Adjustment of pressure to meet a minimum direct gap specification for ScBO3 (R-3c)

The task is to locate the pressure at which ScBO3 (R-3c) reaches a minimum direct gap of 6.412 eV, with a tolerance of 0.006 eV. Calculations were done with HSE06 in VASP. Prior to the calculations, each structure was relaxed with PBEsol. Runs are available only at 0, 1.5, 3 and 4.5 GPa.

Run 1 was made at 0 GPa and gave 6.375 eV.

Too low at the extreme setting means every candidate left lies on one side of it. The next run uses 1.5 GPa and returns 6.414 eV.

That is within tolerance of the target, so the search stops here.

Between the runs, interpolation puts exactly 6.412 eV at about 1.42 GPa.